We search 15 crystals of space group Cmce for a volume per atom of 9.07 Å³, within 1.00 Å³, using PBE calculations in VASP, one candidate after another.

Below, the known mean atomic mass of each candidate is listed:

```
candidate	mean atomic mass (u)
Cu	63.55
Te	127.60
MgH2	8.77
F	19.00
Ga	69.72
Sn	118.71
Bi	208.98
Re	186.21
ZrPb2O4	81.37
Mo	95.95
Pt	195.08
Ni	58.69
B	10.81
Ta	180.95
Mn	54.94
```

The choice is guided by earlier results for crystals of space group Cmce, where a larger volume per atom is mostly found together with a higher mean atomic mass.

The first candidate is Ni, with a volume per atom of 11.45 Å³. Since the result is too high, we pick a crystal with a lower mean atomic mass, namely F (19.00 u), and get 16.39 Å³. Contrary to the rule of thumb, the result for F lies further from the target, which shows that mean atomic mass is not all that matters. We carry on. Since the result is too high, we pick a crystal with a lower mean atomic mass, namely MgH2 (8.77 u), and get 9.04 Å³. This crystal matches the target of 9.07 Å³ within the tolerance, so it is the one we were looking for.